The task is to find the biaxial strain in the (0001) plane at which the maximum atomic spin moment of Fe5Si3 (P6_3/mcm) reaches 1.812 μB, within 0.007 μB. Calculations with RPBE in SIESTA answer it. The geometries were not relaxed in these runs. They had been relaxed with PBE before. Settings are fixed in advance. They are -2, -1, 0, +1 and +2 %, and runs are possible at these only.

The first run is at 0 %. It gives 1.909 μB. That is too high. The direction is not yet known. A second run goes at −1 %. It gives 1.874 μB. A straight line through the last two runs reaches the target at about −2.8 %. The nearest available setting is −2 %. It gives 1.816 μB. That is close enough to 1.812 μB. No further runs are needed.

All runs are collected below. The order is the order of calculation.

```
strain (%)  max. spin moment of an atom (μB)
0                                      1.909
−1                                     1.874
−2                                     1.816
```